Calculations with SevenNet-l3i5 in SevenNet are used to find the biaxial strain in the (001) plane at which the volume per atom of CoNi3Si4 (Pmc2_1) comes to 11.78 Å³, within 0.02 Å³. The choice is limited to -4.5, -3, -1.5 and 0 %, since these are the only settings at which runs can be made.

A first run is made at -4.5 %. It gives 11.74 Å³.

Here the value is too low, and stretching a crystal usually gives it more volume. This points to -1.5 % as the next setting, which yields 11.94 Å³.

With the target between the results at -4.5 % and -1.5 %, the next setting is -3 %, inside that range. The result is 11.84 Å³.

The search ends without a match. The target, 11.78 Å³, lies between the results of the neighbouring settings -4.5 % and -3 %, and both miss it by more than the tolerance. The nearest is -4.5 % at 11.74 Å³, and linear interpolation places the target near -3.9 %.